A density of 6.16 g/cm³, within 0.03 g/cm³, is targeted for SiGe2Pb (P3m1) by varying the pressure. All runs were made in VASP with PBE. It should be kept in mind that calculations are possible at 0, 1.5, 3, 4.5 and 6 GPa and at no other settings.

The first run, at 0 GPa, gives 5.84 g/cm³. The value so far is too low. Since pressure raises the density, the next run uses 1.5 GPa, which gives 6.01 g/cm³. From a straight line through the two most recent results, the target should be met near 2.8 GPa. The run was made at 3 GPa, the nearest possible setting, giving 6.16 g/cm³. The target of 6.16 g/cm³ is thus met within tolerance, and the search stops here.